Adjustment of biaxial strain in the (001) plane to reach the required volume per atom of BeIBr (Ima2)

Target: a volume per atom of 30.37 Å³ for BeIBr (Ima2), tolerance 0.06 Å³. Variable: biaxial strain in the (001) plane. Calculations: PBE+D3(BJ) in the unnamed code. The accessible settings are limited to -3.6, -2.4, -1.2 and 0 %.

Starting at -1.2 %, the calculation gives 29.96 Å³.

Value so far: too low. Known behaviour: stretching a crystal usually gives it more volume. Next setting: 0 %, result 30.36 Å³. The result meets the target of 30.37 Å³ within tolerance. The search ends after two runs.